Out of 9 crystals of space group Imm2, we want the one with a maximum atomic spin moment of 2.532 μB, give or take 0.100 μB. Each candidate gets its own PBE run in the unnamed plane-wave code. Here is what earlier calculations give for the mean nearest-neighbour distance of each candidate.

<table>
<tr><th>candidate</th><th>mean nearest-neighbour distance (Å)</th></tr>
<tr><td>BaCaRu2O6</td><td>2.101</td></tr>
<tr><td>Eu2MnCrAs4</td><td>2.729</td></tr>
<tr><td>MnCoRu2</td><td>2.475</td></tr>
<tr><td>BaSrRu2O6</td><td>2.126</td></tr>
<tr><td>Fe3Ni3P4Cl4</td><td>2.226</td></tr>
<tr><td>BaMnPbSb</td><td>3.076</td></tr>
<tr><td>AlCoAgO3</td><td>1.970</td></tr>
<tr><td>Fe2CoNi</td><td>2.470</td></tr>
<tr><td>HfTiTaO6</td><td>2.125</td></tr>
</table>

Earlier results on crystals of space group Imm2 tell us something. Mean nearest-neighbour distances and maximum atomic spin moments mostly rise together there. A larger mean nearest-neighbour distance points to a larger maximum atomic spin moment. That guides the search.

The first run is HfTiTaO6, and it gives 0.675 μB. That's below the target. We go for a larger mean nearest-neighbour distance: MnCoRu2, with 2.475 Å. Result: 2.687 μB. From the last two points, a straight line gives a mean nearest-neighbour distance of roughly 2.448 Å. Fe2CoNi is closest among the rest, at 2.470 Å. We get 2.472 μB. So this is the crystal we were looking for.